At what biaxial strain in the (001) plane does the in-plane stress of Zr2HfTaMo2 (Imm2) come to 2.9 GPa, within 0.6 GPa? This is answered by calculations with PBEsol, carried out in VASP. Within this data set, results can only be looked up at -3, -1.5, +1.5 and +3 %.

The search starts at -1.5 %, where the result is -3.1 GPa.

The current value is too low, and more stretching needs more tensile stress. The search therefore moves to +3 %, which gives 4.6 GPa.

Drawing a straight line through the last two results puts the target near +2.0 %. The closest setting that can be used is +1.5 %, and it gives 2.5 GPa.

The result is within the tolerance, so the search stops here.